Searching crystals that contain tellurium for a target transverse speed of sound

Search among 11 crystals that contain tellurium for a transverse speed of sound of 2.66 km/s within 0.05 km/s, calculating one candidate at a time with PET-MAD-S 1.6 in UPET. Volume per atom for each candidate, from earlier calculations:

| candidate | structure | volume per atom (Å³) |
|---|---|---|
| ZnTe | zinc blende | 28.51 |
| ZnTe | P6_422 | 25.96 |
| NbRe3Te4S4 | R3m | 22.15 |
| GaCuTe2 | R3m | 27.60 |
| Mg2Hg3Te4Se | Imm2 | 33.60 |
| GaCuTe2 | I4_1/amd | 22.73 |
| Mg4TeS3 | Cm | 25.15 |
| Hg4TeSe2S | P3m1 | 30.24 |
| MgSnTeC | R3m | 24.73 |
| Zn5TeS4 | R3m | 21.25 |
| GaIn3Te4 | Cmmm | 29.14 |

Among crystals that contain tellurium, a larger volume per atom has mostly gone with a lower transverse speed of sound in earlier results. The choice follows this.

GaCuTe2 (I4_1/amd) first: 2.03 km/s.

That is too low, so the next candidate has a smaller volume per atom: Zn5TeS4, with 21.25 Å³. It gives 2.65 km/s.

This crystal meets the target of 2.66 km/s within tolerance. Search ends.